## Finding the strain along [100] under uniaxial stress that gives W3MoTe8 (Pm) a target volume per atom

Goal: a volume per atom of 24.528 Å³ for W3MoTe8 (Pm), within 0.002 Å³, by varying the strain along [100] under uniaxial stress. All runs use PBE+D3(BJ) in VASP. Each run must use one of the following settings: -3, -2, -1 and 0 %.

A first run at 0 % yields 24.598 Å³.
The value is too high, and stretching a crystal usually gives it more volume. The next setting is therefore −1 %, with a result of 24.536 Å³.
The direction was right but the step too short. Going further, to −2 %, gives 24.524 Å³.
Between −2 % and −1 %, two neighbouring settings, the result passes 24.528 Å³ without either run falling within the tolerance. The best available setting is −2 %, with 24.524 Å³, and a linear estimate puts the target at about −1.7 %.